## Picking a crystal from the crystals that contain potassium by its volume per atom

Question for this entry: which of the 12 crystals that contain potassium reaches a volume per atom of 24.11 Å³ (within 0.50 Å³)? Each candidate gets its own PBE+U calculation in VASP 6.6.1.

The table below gives the mean atomic mass of each candidate, which I already had.

| candidate | structure | mean atomic mass (u) |
|---|---|---|
| K2V2FeO7 | P-42_1m | 29.0 |
| KMnZnF6 | Imma | 30.4 |
| Rb2K2Ni2O5 | P2_1/c | 40.6 |
| KCr4O8 | I4/m | 28.9 |
| KNiCuF5 | Imma | 32.0 |
| Cs4K2Co2O5 | C2/m | 62.1 |
| K3V8O17 | Cm | 28.5 |
| K2CoF5 | C2/m | 29.0 |
| K2GdIn7 | Cmcm | 103.9 |
| KVAl10O17 | Cm | 21.8 |
| Cs2KCrF6 | Fm-3m | 47.1 |
| K2MnInF6 | Fm-3m | 36.2 |

I go by a trend among crystals that contain potassium: a higher mean atomic mass usually comes with a larger volume per atom.

Candidate 1 is K2GdIn7. Result: 29.98 Å³.

That is too high, so next is a crystal with a lower mean atomic mass: Cs4K2Co2O5, at 62.1 u. It gives 23.91 Å³.

That matches 24.11 Å³ within tolerance, so I have my crystal.